Target: a lattice parameter c of 13.7594 Å ± 0.0090 Å for Ti3TaSi8 (Amm2). Setting varied: share of Si replaced by Sb. Method: PBE, run in VASP. Only the settings 0, 4.17, 6.25 and 12.5 % are available for runs.

At 12.5 % the first run gives 13.8308 Å. The value from the first run, taken at an end of the range, is too high. This leaves the settings on one side only, and 4.17 % comes next, giving 13.7542 Å. This matches the target of 13.7594 Å within the tolerance, so the search ends after two runs.